We search 15 crystals that contain indium for one with a band gap of 1.296 eV, allowing 0.080 eV either way. Each candidate is calculated on its own, with HSE06@PBE in GPAW. A different method, PBEsol, was used earlier to relax the crystal structures.

The table below lists the mean atomic mass of each candidate, which we already know.

| candidate | mean atomic mass (u) |
|---|---|
| InAlN2 (R3m) | 42 |
| InAgAsCl (I2_12_12_1) | 83 |
| Al2GaInSbAs3 (P1) | 73 |
| Na5InS4 (P2_1/m) | 36 |
| RbInTe2 (I4/mcm) | 114 |
| Al2GaInN4 (P-42m) | 37 |
| AlIn3AsP3 (Cm) | 67 |
| MgInS2I (P2/m) | 66 |
| InCl (Cmcm) | 75 |
| Ga5InAs3P3 (Cm) | 65 |
| AlGaIn3P5 (Cm) | 60 |
| In2AsP (Ama2) | 84 |
| In2BP3 (I-4m2) | 56 |
| Al3GaIn4As4P4 (P1) | 65 |
| AlGa5In2N8 (Cm) | 45 |

To choose well, we use what earlier results show for crystals that contain indium, namely that a higher mean atomic mass mostly comes with a smaller band gap.

First we calculate AlIn3AsP3 and get a band gap of 1.688 eV.

Since the result is too high, the next candidate should have a higher mean atomic mass. We take InCl (75 u) and get 1.217 eV.

So this is the crystal we were looking for, and the search stops here after two runs.